Finding the biaxial strain in the (010) plane at which Cd4SiGeO8 (P2/m) reaches a given density

Our task is to locate the biaxial strain in the (010) plane that brings the density of Cd4SiGeO8 (P2/m) to 7.02 g/cm³, within 0.01 g/cm³, by means of PBEsol calculations in VASP. The admissible settings for a run are 0, +0.8, +1.6 and +2.4 %. No other values can be treated.

We begin at 0 %, which yields 7.18 g/cm³.

We know from physics that stretching a crystal usually lowers its density. With the present value too high, the appropriate next setting is +0.8 %, and the calculation there gives 7.10 g/cm³.

A straight line through the last two runs reaches the target at about +1.60 %. The nearest available setting is +1.6 %, which gives 7.02 g/cm³.

The result therefore meets the target within the tolerance. In total, three runs were needed.